I have 14 crystals that contain niobium to choose from, and I want one with a formation energy of -0.8314 eV/atom within 0.0800 eV/atom. I compute the formation energy for one candidate at a time, with PBE in VASP 6.6.1.

The candidates are listed below with their known values of mean atomic mass.

```
candidate,structure,mean atomic mass (u)
Ta2Nb4Mn6Ni,R-3m,86.30
TaNb4C4N,Amm2,61.46
TaNb3C4,Cmmm,63.46
TiNbO4,P-42_1m,34.13
TiNbN2,R3m,42.20
Nb2FeC2,P4/mbm,53.14
Nb3Co2NiSi3,P3m1,59.95
NbIr2MoO8,Pm,58.44
TaNb,R-3m,136.93
TiNbCrN3,P3m1,39.13
Ti2NbMn3P6,P-31m,44.94
NbMnAs2,P-3m1,74.42
TaNbN2,Pmma,75.47
Li2NbMn3O8,C2/m,28.54
```

I used a trend from earlier results for crystals that contain niobium. Those with a higher mean atomic mass mostly also have a higher formation energy.

Starting with Nb3Co2NiSi3, I get -0.3369 eV/atom for the formation energy.

Since the result is too high, I moved to Ti2NbMn3P6, whose mean atomic mass is lower at 44.94 u. The result is -0.8008 eV/atom.

I therefore ended the search here, since this is the crystal I set out to find.